Using LDA in VASP, we search for the pressure at which the lattice parameter a of Al2PN (P-6m2) equals 3.6192 Å to within 0.0010 Å. In answering this, we are restricted to the settings at which a run can be made, namely 0, 2, 4 and 6 GPa.

At 6 GPa, the first calculation gives a value of 3.6092 Å. So far the result is too low. Physics tells us that pressure usually shortens the lattice parameters, and following that hint we move to 2 GPa, where the value comes out at 3.6271 Å.

A straight line through the last two runs reaches the target at about 3.8 GPa. The nearest available setting is 4 GPa, which gives 3.6185 Å. The result therefore lies close enough to the target of 3.6192 Å, and we stop after three runs.

All of the runs described above appear in the table below, which keeps them in the order in which they were made.

| pressure (GPa) | a (Å) |
|---|---|
| 6 | 3.6092 |
| 2 | 3.6271 |
| 4 | 3.6185 |